The task is to find the biaxial strain in the (0001) plane at which the in-plane stress of InAs (wurtzite) reaches 2.87 GPa, within 0.30 GPa. We answer this with PET-OMAD-S calculations in UPET. Calculations are available only at the following settings: -3, -1.5, +1.5 and +3 %.

Our first setting is -1.5 %. The result is -1.72 GPa. The next run uses +3 %. It was chosen because the value so far is too low and because more stretching needs more tensile stress. The result is 2.96 GPa. This meets the target within the tolerance, and the search is complete after two runs. Exactly 2.87 GPa would correspond to about +2.91 %, interpolated between the runs.